### Finding a crystal with the wanted band gap among crystals that contain chlorine

The question: which of 11 crystals that contain chlorine has a band gap of 5.68 eV, within 0.20 eV? We calculate the band gap with HSE06 in VASP, one candidate at a time. The crystal structures had been relaxed beforehand, using PBEsol.

The mean atomic mass is already known for every candidate, as listed below.

| candidate | structure | mean atomic mass (u) |
|---|---|---|
| Rb2YCuCl6 | Fm-3m | 54 |
| Na4Br3Cl | Pm-3m | 46 |
| CsCdCl3 | cubic perovskite | 70 |
| Cs2KLiCl4 | P4mm | 57 |
| BaPbCl6 | R-3m | 70 |
| RbK2BiCl6 | Fm-3m | 59 |
| Rb2PdCl4 | P4/mmm | 60 |
| CdCl2 | Pnnm | 61 |
| NdClO | Cmme | 65 |
| Na4Cl3F | Pm-3m | 27 |
| Cs2GaAgCl6 | P4/mmm | 66 |

Among crystals that contain chlorine, a higher mean atomic mass mostly goes with a smaller band gap, according to earlier results. That helps us pick the next candidate.

1. The first candidate is CsCdCl3, and its band gap comes out as 3.20 eV.
2. The value is too low. Going to a lower mean atomic mass, the next candidate is Rb2YCuCl6 at 54 u, giving 4.39 eV.
3. Since the result is below the target, we pick Na4Br3Cl, with a lower mean atomic mass of 46 u. Result: 5.67 eV.

So this is the crystal we wanted, and the search ends here.